The question is which of 13 crystals that contain lead has a formation energy of −0.52 eV/atom within 0.03 eV/atom. To answer it, we calculate the formation energy with PET-OMat-S in UPET, taking the candidates one by one. Before starting, we list the mean nearest-neighbour distance of each candidate, which is known from earlier calculations.

```
candidate   structure  mean nearest-neighbour distance (Å)
La6AlPb        P4/mmm                               3.5239
Pb5TeSe4         R-3m                               3.1317
Pb8Te3Se4S       P3m1                               3.0007
MgPbBi2        P4/mmm                               3.3119
Co2Sn3Pb         Fmm2                               2.7605
V3Mn3SnPb       P-6m2                               2.5291
Ag2GePbSe4        I-4                               2.5596
Si2Ge3Pb2C       Amm2                               2.2682
Si2Ge4SnPb        I-4                               2.5072
Pb3Te2Se         C2/m                               3.1726
Pb3TeSeS         P3m1                               3.0922
Ta4V6SiPb       P-3m1                               2.6177
ZnPb4Te3S2         Cm                               2.8560
```

Since earlier results for crystals that contain lead mostly pair a larger mean nearest-neighbour distance with a lower formation energy, we can use the mean nearest-neighbour distance to steer the search among these candidates. We start with Ag2GePbSe4, whose formation energy comes out as −0.24 eV/atom. Since the result is too high, ZnPb4Te3S2 comes next. Its mean nearest-neighbour distance of 2.8560 Å is larger. The calculation gives −0.40 eV/atom. If we draw a straight line through the last two results, the target falls at a mean nearest-neighbour distance of roughly 3.0783 Å. The closest remaining candidate is Pb3TeSeS, at 3.0922 Å, which yields −0.50 eV/atom. This crystal thus meets the target of −0.52 eV/atom within the tolerance, and the search is complete after three runs.